**Search for the biaxial strain in the (001) plane that sets the minimum direct gap of MgSiAs2 (I-42d)**

The aim is to find the biaxial strain in the (001) plane at which MgSiAs2 (I-42d) has a minimum direct gap of 1.79 eV, within 0.03 eV. The minimum direct gap is calculated with r2SCAN+D3(BJ) in VASP 6.6.1. Calculations are available only at -3, -1.5, 0, +1.5 and +3 %.

The search begins at 0 %, with a result of 1.48 eV. The value is below the target. Since a single run gives no direction, a second run follows at -3 %, with 1.79 eV. This run is within the tolerance, and the search concludes after two runs.